Using PBE in ABINIT 10.8.3, we calculate the volume per atom of 9 crystals of space group R-3m one at a time until one lies within 0.8 Å³ of 17.7 Å³.

The following table gives the known mean atomic mass for each candidate.

| candidate | mean atomic mass (u) |
|---|---|
| CaZrBi2 | 137.3 |
| LaCuO2 | 58.6 |
| LiScF4 | 21.3 |
| NbV2B6 | 28.8 |
| HfSnS4 | 70.9 |
| MgBeSe2 | 47.8 |
| SnPbTe2 | 145.3 |
| YInN2 | 57.9 |
| LiAg | 57.4 |

Earlier results for crystals of space group R-3m show that those with a higher mean atomic mass mostly have a larger volume per atom. This guides the choice of the next candidate. The first candidate is NbV2B6. Its volume per atom comes out as 8.4 Å³. Since the value is below the target, the next choice is HfSnS4, whose mean atomic mass is higher at 70.9 u. The result is 22.3 Å³. Drawing a straight line through the last two results gives a mean atomic mass of about 57.0 u for the target. Next, then, is LiAg (57.4 u), with 16.7 Å³. The last two results, joined by a straight line, point to a mean atomic mass near 59.8 u. Running LaCuO2, whose mean atomic mass of 58.6 u is the nearest among those left, gives 18.5 Å³. This crystal meets the target of 17.7 Å³, and the search stops here.